## Finding the biaxial strain in its plane that gives NbSn2BiO6 (single layer) a target mean nearest-neighbour distance

Runs with PBEsol in GPAW 26.7.0 are used to find the biaxial strain in its plane at which the mean nearest-neighbour distance of NbSn2BiO6 (single layer) equals 2.0826 Å within 0.0010 Å. Calculations are available only at the following settings: 0, +0.8, +1.6 and +3.2 %.

We start at 0 % and obtain 2.0611 Å. The value so far is too low. Since stretching a crystal usually moves its atoms apart, the next run moves to +0.8 %, which gives 2.0662 Å.

A straight line through the last two runs reaches the target at about +3.37 %. The nearest available setting is +3.2 %, which gives 2.0825 Å. The run at +3.2 % gives 2.0825 Å, which meets the target. That ends the search after three runs.

For reference, the runs are repeated below in the sequence in which they were performed.

| strain (%) | mean nearest-neighbour distance (Å) |
|---|---|
| 0 | 2.0611 |
| 0.8 | 2.0662 |
| 3.2 | 2.0825 |